# Finding the biaxial strain in the (100) plane at which W4Se5S3 (Cm) has the required effective hole mass

At which biaxial strain in the (100) plane does the effective hole mass of W4Se5S3 (Cm) reach 0.672 mₑ, within 0.008 mₑ? This is answered with LDA calculations in SIESTA 5.4.2. Relaxation of the structures had been done with PBE+D3(BJ) in advance. The accessible settings are limited to -1.5, -0.75, 0, +0.75 and +1.5 %, and no intermediate values can be run.

Starting at -1.5 %, the result is 0.824 mₑ. With the first run at the end of the available range and its result too high, all remaining candidates lie on one side. -0.75 % is tried next and gives 0.778 mₑ. The last two runs, joined by a straight line, put the target near +0.98 %. +0.75 % is the closest available setting and gives 0.697 mₑ. From a linear estimate through the last two runs, the target lies near +1.21 %. The run at +1.5 %, the closest available, gives 0.669 mₑ. This meets the target of 0.672 mₑ within the tolerance, and no further runs are needed after four runs.

Below, each run described above appears in the sequence in which it was performed.

```
strain (%)  hole mass (mₑ)
-1.5                 0.824
-0.75                0.778
0.75                 0.697
1.5                  0.669
```